## Pb2SeS (P4/mmm): biaxial strain in the (001) plane required for a given density

Problem: at which biaxial strain in the (001) plane does the density of Pb2SeS (P4/mmm) reach 7.788 g/cm³, within 0.020 g/cm³? Calculations with PBE+SOC in VASP 6.6.1 answer this. Only the following settings are available for calculation: -2.25, -1.5, -0.75 and 0 %.

First run: 0 %, result 7.691 g/cm³. With the value too low, the next setting is chosen on the side indicated by physics: stretching a crystal usually lowers its density. This gives -1.5 %, with the result 7.896 g/cm³.

Fitting a straight line to the last two runs gives roughly -0.71 %. The closest setting is -0.75 %, where the value is 7.793 g/cm³. The tolerance is met, so no further run is needed.